**The biaxial strain in the (001) plane that gives NaZnF3 (Pnma) a chosen band gap**

The task is to find a biaxial strain in the (001) plane for NaZnF3 (Pnma). At that biaxial strain in the (001) plane, the band gap should be 3.80 eV, within 0.01 eV. Calculations with PBE in CP2K answer this. A separate method was used for the structures. They were relaxed with r2SCAN first. The settings at which a calculation may be performed are restricted to -3, -1.5, 0, +1.5 and +3 %.

The search begins at 0 %. There the value is 3.91 eV. Too high so far. One point cannot show the trend. The next run is at -3 %, and it gives 3.99 eV. A straight line through the last two runs reaches the target at about +4.1 %. The nearest available setting is +3 %. It gives 3.81 eV. The value is close enough to the target. No further runs are needed.